This section seeks the biaxial strain in the (0001) plane for which VPtSi (P6_3/mmc) attains a density of states near the Fermi level of 0.940 states/eV per atom, allowing a deviation of 0.006 states/eV per atom. The density of states near the Fermi level is calculated with PBEsol using Quantum ESPRESSO. Runs were possible at -1.5, -0.75, 0, +0.75 and +1.5 % only, and the discussion below is confined to these settings.

The first calculation, at +1.5 %, gives 1.010 states/eV per atom. The value obtained at the extreme setting used first is too high. This leaves only the settings on one side to be examined, beginning with 0 %, for which the calculation gives 0.940 states/eV per atom. This lies within the tolerance, and the search therefore ends after two runs.